Task: find the pressure at which Zn2TeSe (P3m1) has a band gap of 0.707 eV ± 0.009 eV, using PBE in FLEUR. The calculations use structures relaxed previously with PBEsol. The available settings are 0, 2, 4, 6 and 8 GPa, and no others.

Starting point: 0 GPa, giving 0.570 eV.

Since the first run, at an extreme setting, came out too low, the search can only move in one direction. 2 GPa is next and yields 0.633 eV.

From a straight line through the last two points, the target lies at about 4.3 GPa. At 4 GPa, the nearest available setting, the run gives 0.686 eV.

The change helped but was not enough. At 8 GPa, further along, the result is 0.771 eV.

The results at 4 GPa and 8 GPa lie on either side of the target. The intermediate setting 6 GPa gives 0.731 eV.

Neither 4 GPa nor 6 GPa, two neighbouring settings, gives a result within the tolerance, although 0.707 eV lies between their results. 4 GPa comes closest with 0.686 eV. The interpolated setting is about 4.9 GPa.